## Strain along [1-100] under uniaxial stress needed for a chosen band gap in Ge3N4 (P6_3/m)

This search finds the strain along [1-100] under uniaxial stress for which the band gap of Ge3N4 (P6_3/m) equals 2.099 eV within 0.010 eV. Calculations: PBEsol, GPAW 26.7.0. We can only run the calculations at 0, +1.2, +2.4 and +3.6 %.

First run: 0 %, giving 2.170 eV. The first run used an end setting and gave a value that was too high. Only settings on one side remain. The next is +2.4 %, which gives 2.010 eV. The linear estimate is about +1.1 %. We use +1.2 %, the nearest setting, and obtain 2.099 eV. This is within the tolerance, so the search ends.